**Finding the biaxial strain in the (001) plane that gives ReWO6 (P4/mmm) a chosen mean nearest-neighbour distance**

The goal here is to find the biaxial strain in the (001) plane at which ReWO6 (P4/mmm) has a mean nearest-neighbour distance of 1.900 Å, within 0.002 Å. We answer this with PBE, using VASP 6.6.1. The runs can only be made at the following settings: -0.75, 0, +0.75 and +1.5 %.

A first calculation at 0 % yields 1.897 Å. To correct a value that is too low, we use the fact that stretching a crystal usually moves its atoms apart. This leads to +0.75 %, and the run gives 1.905 Å. The search ends without a match. Between 0 % and +0.75 % the result passes 1.900 Å, yet both values stay outside the tolerance. The best available choice is 0 %, which gives 1.897 Å. A linear estimate places the target at about +0.28 %.